# Screening of crystals of space group P4/mmm for shear modulus

The search seeks, among 13 crystals of space group P4/mmm, one with a shear modulus of 27.1 GPa to within 5.0 GPa, calculating each candidate in turn with PBEsol in VASP 6.6.1.

Earlier calculations provide the volume per atom for every candidate, as shown below.

```
candidate  volume per atom (Å³)
Hg2Pd                    21.769
Y3Zn2Pd                  21.394
K2HI                     36.952
Ta3NbC4                  10.974
Rb2PdBr4                 36.332
TaNb2Ru3                 15.507
TaNbTl2O6                13.142
Lu3InN4                  12.892
HgPt                     17.264
TaNbSi4                  14.442
HfZn2Ge                  15.805
Mg2SeS                   18.807
Rb2CaZnF6                15.765
```

For crystals of space group P4/mmm, earlier results indicate that the shear modulus mostly falls as the volume per atom rises: a larger volume per atom usually means a lower shear modulus. This informs the selection.

The first calculation, of HfZn2Ge, yields 59.8 GPa.

Too high, so the search turns to a larger volume per atom, choosing Y3Zn2Pd (21.394 Å³), which gives 37.6 GPa.

The last two results, joined by a straight line, point to a volume per atom near 24.037 Å³. Among those left, Hg2Pd at 21.769 Å³ is closest, and it gives 27.2 GPa.

The search ends here, as this crystal fulfils the requirement.